The aim is to find the strain along [010] under uniaxial stress at which the density of ZrHfCo4Si4 (Cmmm) equals 7.71 g/cm³ to within 0.01 g/cm³. Calculations were performed with PBE in VASP 6.6.1. The computed settings are restricted to -3, -1.5, 0, +1.5 and +3 %.

The first run, at +3 %, gives 7.53 g/cm³. The result is too low. The side of the next step is fixed by the fact that stretching a crystal usually lowers its density, and the run at +1.5 % gave 7.58 g/cm³.

A straight line through the last two runs reaches the target at about -2.4 %. The nearest available setting is -3 %, which gives 7.71 g/cm³. This is within the tolerance, and the search ends after three runs.